Let's find which biaxial strain in the (001) plane brings the density of NaLiNi2O4 (C2/m) to 4.714 g/cm³, within 0.009 g/cm³. The calculations use PBE in VASP. The set of possible runs is limited to -2, -1, 0, +1 and +2 %.

Starting at 0 %, the result is 4.613 g/cm³. The value so far is too low. We know that stretching a crystal usually lowers its density, so the next setting should lie on the side that corrects this. That points to −1 %, which gives 4.662 g/cm³. If we draw a straight line through the last two runs, it reaches the target at about −2.1 %. The nearest setting we can use is −2 %, and that gives 4.709 g/cm³. So the result falls within the tolerance, and the search is finished after three runs.

The runs from the steps above are collected in the table below, in order.

```
strain (%)  density (g/cm³)
0                     4.613
−1                    4.662
−2                    4.709
```